**The volume per atom of Cs2IF (R-3m) as a function of pressure**

The question here is which pressure gives Cs2IF (R-3m) a volume per atom of 34.208 Å³, within 0.400 Å³, and we settled it with PBE calculations in Quantum ESPRESSO. The available runs are restricted to 0, 1.5, 3, 4.5 and 6 GPa, and intermediate settings were not computed.

Starting at 0 GPa, we obtain 41.709 Å³. So far the result is too high. Because pressure lowers the volume per atom, the search continued with 3 GPa and obtained 35.377 Å³. The change was in the right direction but too small, and the next run, at 4.5 GPa, goes further. It gives 33.574 Å³. Between the neighbouring settings 3 GPa and 4.5 GPa the result crosses the target of 34.208 Å³, but neither lies within the tolerance, so no available setting fits. Of the two, 4.5 GPa comes closest with 33.574 Å³, and a linear estimate puts the target at about 4.0 GPa.